Using rSCAN in VASP 6.6.1, we look for the pressure at which the volume per atom of NbRu (P4/mmm) equals 15.573 Å³ to within 0.030 Å³. For this question the available settings are 0, 3, 6 and 12 GPa. Intermediate values cannot be run.

The search begins at 0 GPa, with a result of 15.745 Å³. The result so far is too high, and pressure lowers the volume per atom. On that basis the search continues with 6 GPa, which returns 15.388 Å³. A straight line through the last two runs reaches the target at about 2.9 GPa. The nearest available setting is 3 GPa, which gives 15.561 Å³. Since this is within the tolerance, we stop here.